Finding the share of Se replaced by S at which Sc2Sb2Te3Se3 (single layer) reaches a target lattice parameter b

We look for the share of Se replaced by S that brings the lattice parameter b of Sc2Sb2Te3Se3 (single layer) to 7.027 Å (tolerance 0.006 Å), using PBEsol in GPAW 26.7.0. Runs are possible only at 0, 33.3, 66.7, 83.3 and 100 %.

Starting at 66.7 %, the calculation returns 7.050 Å.

The value is too high. To learn which way it moves, we run at 0 % as well and obtain 7.128 Å.

The last two runs, joined by a straight line, point to about 86 %. The next run, at 83.3 %, the nearest available setting, gives 7.027 Å.

This lies within the tolerance, so the search ends after three runs.